### Finding the strain along [100] under uniaxial stress that gives OsSb2 (Pnnm) a chosen mean nearest-neighbour distance

The question here is which strain along [100] under uniaxial stress sets the mean nearest-neighbour distance of OsSb2 (Pnnm) to 2.638 Å, within 0.001 Å, and we answer it with r2SCAN calculations in VASP. Calculations are possible at -2, -1, 0, +1 and +2 % and at no intermediate or further settings.

The search begins at +1 %, where the result is 2.647 Å. The value so far is too high. Since stretching a crystal usually moves its atoms apart, the next run moves to 0 %, which gives 2.644 Å.

The last two runs, joined by a straight line, point to about −2.0 %. At −2 %, the nearest available setting, the result is 2.639 Å. The value falls within the tolerance, and the search concludes here.